Matching a target elastic constant C13 within crystals of space group I-42m

Goal: among 13 crystals of space group I-42m, one with an elastic constant C13 of 50.74 GPa, within 2.00 GPa. Candidates run one by one with PET-OMAD-S in UPET. Each candidate already has a calculated volume per atom, listed below.

```
candidate   volume per atom (Å³)
AlIn3Sb4                   33.07
In4SbAs2P                  28.92
Cu2HgBr4                   26.54
Cu2HgSiSe4                 22.01
GaAl3As4                   22.87
Ga4SbAs2P                  23.27
Al4SbAs2P                  23.60
Al4SbAs3                   24.34
Mg2AlAuTe4                 31.32
NaMg2AlTe4                 33.61
Al2CuAgS4                  19.29
Ag3PS4                     20.83
InB3P4                     14.30
```

Earlier results for crystals of space group I-42m show that those with a larger volume per atom mostly have a lower elastic constant C13. This guides the choice. Beginning with Ag3PS4, the result is 56.44 GPa. The result is too high, so GaAl3As4 follows, its volume per atom larger at 22.87 Å³. Result 50.25 GPa. This crystal lies within tolerance of the target, and the search is complete.